At what biaxial strain in the (10-10) plane would the mean nearest-neighbour distance of Zr5CN4 (R-3m) reach 2.2767 Å, within 0.0020 Å? Calculations with PBEsol in VASP 6.6.1 were used to find out. Only a fixed set of settings was available for the simulations: -0.8, 0, +0.8 and +1.6 %.

The first run, at 0 %, gave 2.2813 Å.

With the current value too high, the search drew on a basic fact: stretching a crystal usually moves its atoms apart. Following it, the next run was made at -0.8 % and gave 2.2709 Å. In the end the target of 2.2767 Å was bracketed but not met. The results for the neighbouring settings -0.8 % and 0 % both fell outside the tolerance, with 0 % nearer at 2.2813 Å. Joining them with a straight line gave an estimate of about -0.35 % for the point where the target would be reached.